The maximum zone-centre phonon frequency without LO shift of Si3SnC4 (P-43m) was to be brought to 825.4 cm⁻¹, within 0.5 cm⁻¹, by choosing the strain along [111] under uniaxial stress. Each run used PET-MAD-S 1.6 in UPET. Runs were possible only at -1, -0.5, 0, +0.5 and +1 %.

The first run, at -1 %, gave 835.3 cm⁻¹. The search opened at an extreme setting. The value there exceeded the target, so the next run moved inward to 0 %, which yielded 829.1 cm⁻¹. From a straight line through the last two points, the target lay at about +0.60 %. A run at the nearest available setting, +0.5 %, returned 827.6 cm⁻¹. The last two results, joined by a straight line, pointed to about +1.23 %. The nearest setting was +1 %, which gave 825.4 cm⁻¹. The result fell inside the tolerance, so no further runs were made. The search took four runs.